**Finding a crystal with a wanted electron affinity among films that contain sodium**

Target: an electron affinity of 3.163 eV, within 0.090 eV, among 9 films that contain sodium. Candidates are computed one by one using PBEsol in CP2K 2026.2. From earlier calculations, the candidates have the following band gaps:

| candidate | crystal structure | film | band gap (eV) |
|---|---|---|---|
| NaLiGa2Te4(100) | I-4 | 6.8 Å | 1.303 |
| NaLiV2O6(001) | C2/c | 10.7 Å | 3.075 |
| Na2PtH6(110) | Fm-3m | 7.7 Å | 3.639 |
| Na5BrCl4(11-20) | R-3m | 6.0 Å | 3.719 |
| NaF(001) | rock salt | 4.7 Å | 5.653 |
| NaAgH2F4(010) | C2/m | 7.0 Å | 2.640 |
| Na2Li3I5(110) | – | 10 Å, Na at the surface | 3.144 |
| NaGaTe2(101) | I4/mcm | 13.0 Å | 0.759 |
| NaZnF3(001) | Pnma | 5.4 Å | 3.850 |

The choice is guided by earlier results for films that contain sodium: where the band gap is larger, the electron affinity is mostly smaller. First up is Na2Li3I5(110): 1.889 eV. Below the target, hence NaLiGa2Te4(100) next, whose band gap of 1.303 eV is smaller. Result: 3.757 eV. Above the target, hence NaAgH2F4(010) next, whose band gap of 2.640 eV is larger. Result: 3.173 eV. The search ends with NaAgH2F4(010): 3.173 eV, after three runs.